The task is to find the share of V replaced by Cr at which the density of states near the Fermi level of V (bcc) reaches 0.87 states/eV per atom, within 0.05 states/eV per atom. We answer this with PBEsol calculations in Quantum ESPRESSO. The settings we are able to run are 0, 25, 50 and 75 %, and no others.

Our starting point is 75 %, with a result of 0.60 states/eV per atom. The first run used the setting at one end of the range, and its result was too low. That leaves only the settings on one side, so the next run uses 50 %, which gives 0.89 states/eV per atom. The result lies within the tolerance, which completes the search.